Target: a volume per atom of 24.9 Å³, within 0.5 Å³. The candidates are 13 crystals of space group R3m that contain phosphorus. Their volume per atom is calculated one by one with PBE+D3 in SIESTA. The mean atomic mass needs no calculation here. The known values are listed below.

| candidate | mean atomic mass (u) |
|---|---|
| Al7InP8 | 34.47 |
| Al2GaInP4 | 45.30 |
| Mg2PBr | 39.87 |
| GaIn4As2P3 | 77.18 |
| Ga5As3P2 | 63.53 |
| Al5As3P2 | 42.16 |
| Cd2PI | 95.67 |
| In2AsP | 83.88 |
| Al2AsP | 39.96 |
| Ga2In3AsP4 | 68.27 |
| SnPbP2 | 96.96 |
| Al2PN | 24.74 |
| Al7BP8 | 27.97 |

Earlier results for crystals of space group R3m that contain phosphorus show a trend. Those with a higher mean atomic mass mostly have a larger volume per atom. This guides the choice. The rule applies only to crystals of space group R3m that contain phosphorus. The opening candidate is Al7InP8, with a result of 21.4 Å³. The value falls short. A higher mean atomic mass should help. Al2GaInP4 has 45.30 u and gives 22.1 Å³. The last two results define a straight line. It reaches the target at a mean atomic mass of roughly 88.62 u. In2AsP, at 83.88 u, is the nearest remaining crystal. It yields 27.8 Å³. A straight line through the last two results puts the target at a mean atomic mass of about 64.25 u. Of the remaining candidates, Ga5As3P2 comes nearest, at 63.53 u. It gives 22.5 Å³. Linear estimate: the target lies at a mean atomic mass of about 72.75 u. Among those left, GaIn4As2P3 is closest, with 77.18 u. It gives 26.5 Å³. A linear estimate from the last two results points to a mean atomic mass near 71.72 u. The closest candidate left is Ga2In3AsP4, with 68.27 u. Its result is 24.7 Å³. It matches the target of 24.9 Å³. The search stops after six runs.